**How the biaxial strain in the (0001) plane sets the density of AlBP2 (P3m1)**

Our target is a density of 2.549 g/cm³ for AlBP2 (P3m1), within 0.009 g/cm³, and the setting to vary is the biaxial strain in the (0001) plane. Each run is an r2SCAN calculation in VASP. Only certain settings are open to the calculations here, namely -2, -1, 0, +1 and +2 %.

At −1 %, the starting point, the result is 2.644 g/cm³.

At this point the value is too high. It is well established that stretching a crystal usually lowers its density, so +1 % is the sensible next step. It gives 2.555 g/cm³. That is within the tolerance, so the search stops here.